Among 9 films that contain zinc, a crystal with an ionisation energy of 5.98 eV within 0.10 eV is sought. The candidates are calculated one after another with PBEsol in GPAW 26.7.0. Values of the band gap are available from earlier calculations for all candidates and are collected in the table below.

```
candidate             crystal structure                    film  band gap (eV)
ZnCd2Te3(11-20)                    P3m1                   6.7 Å           1.58
Zn5Si5Se2C5S3(11-20)                  –  8 Å, Se at the surface           0.81
NaZnSb(100)                      P4/nmm                   8.8 Å           0.17
ZnO(10-10)                     wurtzite                  11.2 Å           0.86
Zn2CdTe3(100)                     I-4m2                  11.0 Å           1.48
MgZnS2(11-20)                       R3m                   7.8 Å           2.82
MgZnTe2(11-20)                      R3m                  11.0 Å           1.92
K4ZnP2(11-20)                      R-3m                   5.6 Å           0.60
MgZn5O6(100)                         C2                   4.8 Å           1.79
```

In earlier results for films that contain zinc, crystals with a larger band gap were mostly found to have a higher ionisation energy, and this was taken into account in choosing the next candidate.

Calculation of Zn5Si5Se2C5S3(11-20) as the first candidate yields 4.77 eV.

To raise the result, a crystal with a larger band gap is selected: Zn2CdTe3(100) (1.48 eV). Its calculation yields 5.15 eV.

The result lies below the target. Accordingly, MgZn5O6(100), whose band gap of 1.79 eV is larger, is calculated next and gives 6.02 eV.

At 6.02 eV, MgZn5O6(100) lies within the tolerance, and three runs were required to find it.